For GaCuO2 (R-3m), the share of Ga replaced by In is sought at which the volume per atom equals 10.9 Å³ to within 0.1 Å³. The runs are done with PBEsol in VASP. Runs are available only at 0, 33.3, 66.7 and 100 %.

The run at 33.3 % comes first and gives 11.8 Å³. Too high, but the direction is not yet known, so the next run is at 0 %. It gives 10.9 Å³. The value is close enough to the target, so no further run is needed. The search took two runs.